Search for the pressure that brings the lattice parameter c of Cs2CdSnBr5Cl (Amm2) to 10.4179 Å, within 0.0200 Å. The values are calculated with PBEsol in GPAW. The calculations can be done at 0, 2, 4 and 6 GPa and at no other setting.

Start at 0 GPa. Result: 10.9139 Å. Because pressure usually shortens the lattice parameters and the current value is too high, the next setting to try is 2 GPa. This yields 10.6950 Å. Draw a straight line through the last two results. It meets the target at roughly 4.5 GPa. Next run: 4 GPa, giving 10.5301 Å. By a linear estimate the target lies near 5.4 GPa. The nearest setting available is 6 GPa. Result: 10.4164 Å. That meets the tolerance, and the search stops after four runs.